Finding the pressure that gives BaMoO3 (cubic perovskite) the wanted maximum zone-centre phonon frequency without LO shift

We seek the pressure at which BaMoO3 (cubic perovskite) attains a maximum zone-centre phonon frequency without LO shift of 647.39 cm⁻¹ to within 6.00 cm⁻¹, determining it through PBE calculations in VASP. Calculations are available only at 0, 5, 10, 15 and 20 GPa, so the answer has to be drawn from these settings.

The search begins at 0 GPa, where the result is 517.26 cm⁻¹. A value that is too low at the very end of the range leaves only the settings on one side to be tried, and the search accordingly moved to 10 GPa, where the result was 595.20 cm⁻¹. Linear estimation from the two most recent results places the target near 16.7 GPa. The closest setting on offer is 15 GPa, where the result is 629.45 cm⁻¹. The last step went in the right direction but not far enough, so the next run is made further on, at 20 GPa, giving 661.17 cm⁻¹. No available setting satisfies the target of 647.39 cm⁻¹. The results for the adjacent settings 15 GPa and 20 GPa lie on either side of it without coming within the tolerance, and the nearer of them, 20 GPa, gives 661.17 cm⁻¹. Interpolating linearly between the two suggests that the target would be reached at about 17.8 GPa.

Each of the calculations discussed above is listed in the table that follows, in the order in which it was run.

```
pressure (GPa),"max. phonon at Γ, no LO shift (cm⁻¹)"
0,517.26
10,595.20
15,629.45
20,661.17
```